My aim was to find the strain along [100] under uniaxial stress for which the transverse strain of BaTiO3 (P4mm) comes to 0.4 % with an accuracy of 0.1 %. I did this with r2SCAN in the unnamed plane-wave code. Runs were possible only at -2, -1, +1 and +2 %, so I had to choose from these values.

For a starting point I chose +2 %. This gave −0.7 %. The value so far was too low. Since a crystal that is stretched in one direction usually shrinks across it, I moved to −1 %, which gave 0.4 %. Since this lies within the tolerance, I took it as the final result and stopped.